# Adjusting biaxial strain in the (0001) plane to reach a set mean nearest-neighbour distance in Zn2NCl (R3m)

The aim was to find the biaxial strain in the (0001) plane at which the mean nearest-neighbour distance of Zn2NCl (R3m) reached 2.0743 Å, within 0.0010 Å. Calculations with PBE+D3 in CP2K were used to answer this. Only the settings -2, -1, 0, +1 and +2 % were available for the runs.

The search began at 0 %, which gave 2.0609 Å. The current value was too low, and stretching a crystal usually moves its atoms apart. Accordingly, +1 % was chosen as the next setting. Its run gave 2.0677 Å.

The last two runs, joined by a straight line, pointed to about +2.0 %. At +2 %, the closest available setting, the result was 2.0744 Å. This value was accepted as within the tolerance, which ended the search.